For Mo4TeSe6S (Pm), we look for the strain along [010] under uniaxial stress that gives a volume per atom of 20.52 Å³ within 0.02 Å³. Each run is a calculation with SevenNet-l3i5+D3(BJ) in SevenNet. Only the settings 0, +1.5, +3 and +4.5 % can be used in the calculations.

At +1.5 %, the calculation yields 20.32 Å³.

Because the current value is too low and stretching a crystal usually gives it more volume, the setting is moved accordingly. The run at +4.5 % gives 20.53 Å³. The result falls within the tolerance, and the search stops after two runs.